Which of 11 crystals that contain hafnium has a formation energy of −0.891 eV/atom, to within 0.080 eV/atom, is determined by calculating one candidate after another with PBEsol in VASP 6.6.1. Values of mean nearest-neighbour distance from earlier calculations are given below for all candidates.

```
candidate            structure  mean nearest-neighbour distance (Å)
Hf2NbW2N5                   Cm                                 2.16
HfVNi4Pd2Ge4              I4mm                                 2.41
Ba2HfTiSe6               P-3m1                                 2.76
HfTi2CrN4                 Cmmm                                 2.10
Hf3SnO8                   Pmm2                                 2.04
Zr2HfN3                  P-6m2                                 2.26
HfAlCu2                Heusler                                 2.66
CsHfF3        cubic perovskite                                 2.37
Hf2NbWGe8                 Pmmm                                 2.76
Hf6Al2CN                  C2/m                                 2.36
HfW2CN2                  P-3m1                                 2.19
```

The choice of the next candidate was guided by earlier results for crystals that contain hafnium, according to which the formation energy mostly rises with the mean nearest-neighbour distance.

The search is started with Hf3SnO8, which gives −3.136 eV/atom. A crystal with a larger mean nearest-neighbour distance is required because the result lies below the target. HfAlCu2, with a mean nearest-neighbour distance of 2.66 Å, is calculated next and gives −0.349 eV/atom. With the result above the target, HfVNi4Pd2Ge4 is selected next for its smaller mean nearest-neighbour distance of 2.41 Å. This yields −0.424 eV/atom. As the value exceeds the target, a candidate with a smaller mean nearest-neighbour distance is chosen, namely Zr2HfN3 (2.26 Å), which yields −1.933 eV/atom. Based on a straight line through the last two values, the target lies at a mean nearest-neighbour distance of approximately 2.36 Å. The closest candidate not yet calculated is Hf6Al2CN, at 2.36 Å, and its result is −0.850 eV/atom. This is within the tolerance of the target, −0.891 eV/atom, and this crystal is therefore identified as the one sought. The search ended after five runs.